# Screening the density of crystals that contain copper

The question is which of 12 crystals that contain copper has a density of 10.9 g/cm³, within 0.3 g/cm³. The density is calculated with r2SCAN in the unnamed plane-wave code, one candidate at a time.

Known values of mean atomic mass for the candidates are as follows.

| candidate | structure | mean atomic mass (u) |
|---|---|---|
| Nb2Cu3O8 | P-1 | 38.8 |
| AlCu5Au2 | I4/mmm | 92.3 |
| CuI | zinc blende | 95.2 |
| Cu3Au | P6_3/mmc | 96.9 |
| Al2Cu | I4/mcm | 39.2 |
| TaCu5 | C2/m | 83.1 |
| TiAl2Cu | P4/mmm | 41.3 |
| Nb2CuRu | Cmmm | 87.6 |
| Mg2AlCuTe4 | I-42m | 81.2 |
| Nb3Co2Cu | P4/mmm | 76.7 |
| CuPd2Sn | Pmmm | 98.8 |
| NbCu | NiAs type | 78.2 |

Within crystals that contain copper, those with a higher mean atomic mass have mostly shown a higher density in earlier results, and the selection follows this rule.

1. Calculation starts with NbCu, whose density comes out at 8.0 g/cm³.
2. The value is too low, which points to a higher mean atomic mass. The next candidate, CuPd2Sn at 98.8 u, gives 10.7 g/cm³.

The target of 10.9 g/cm³ is met by CuPd2Sn, at 10.7 g/cm³, after two runs.